### Which of the crystals of space group Pmm2 that contain phosphorus has the wanted band gap

Which of 10 crystals of space group Pmm2 that contain phosphorus has a band gap of 1.31 eV, within 0.05 eV? Candidates are calculated one at a time with GLLB-SC in GPAW 26.7.0. The geometries used here come from an earlier relaxation with PBEsol.

Already available for every candidate is the mean atomic mass, listed here.

| candidate | mean atomic mass (u) |
|---|---|
| Ga8SbAs6P | 72.50 |
| AlGa3P4 | 45.01 |
| Ga3InAs2P2 | 66.97 |
| AlInAsP | 61.92 |
| Ga4As3P | 66.83 |
| AlGaSbP | 62.36 |
| Ga2In2AsP3 | 67.12 |
| B3AsP2 | 28.22 |
| AlInSbP | 73.63 |
| Ga3As2P | 65.00 |

Guiding the choice: in earlier results for crystals of space group Pmm2 that contain phosphorus, those with a higher mean atomic mass mostly had a smaller band gap. Starting with Ga4As3P, the result is 1.44 eV. Above target, so the next pick is Ga8SbAs6P, whose mean atomic mass, 72.50 u, is higher. Result: 0.85 eV. A linear estimate from the last two results places the target near a mean atomic mass of 68.08 u. The closest remaining candidate is Ga2In2AsP3 (67.12 u), which gives 1.29 eV. Found it. This crystal meets the tolerance after three runs.